Finding the strain along [001] under uniaxial stress that gives ZnCd3Te2Se2 (Cm) the wanted minimum direct gap

We need the strain along [001] under uniaxial stress that brings the minimum direct gap of ZnCd3Te2Se2 (Cm) to 0.472 eV, within 0.005 eV. Runs are made with PBEsol in GPAW. All geometries come from a prior relaxation with r2SCAN. The calculations cover -3, -2, -1 and 0 %. No other settings are available.

At 0 %, the first calculation gives 0.368 eV. The first run used a setting at the end of the range. Its result was too low. Only settings on one side remain. The next run uses −2 %. It gives 0.439 eV. By a straight line through the last two results, the target lies at about −2.9 %. Closest setting: −3 %. It gives 0.474 eV. This is within the tolerance. The search ends after three runs.